# Adjusting the strain along [100] under uniaxial stress to reach a target mean nearest-neighbour distance in Mg5ZnO6 (C2/m)

I looked for the strain along [100] under uniaxial stress at which Mg5ZnO6 (C2/m) has a mean nearest-neighbour distance of 2.0836 Å, allowing 0.0030 Å either way, using rigid-ion Morse in LAMMPS. Please keep in mind that the runs are restricted to -3.6, -2.4, -1.2 and 0 %.

I began at -2.4 %, which gave 2.0623 Å. It is known that stretching a crystal usually moves its atoms apart. As the value was too low, the next run used -1.2 %, and the result was 2.0855 Å.

As this is within the tolerance, no further runs were needed. The search took two runs in total. Between the runs, exactly 2.0836 Å would lie at about -1.30 %, by interpolation.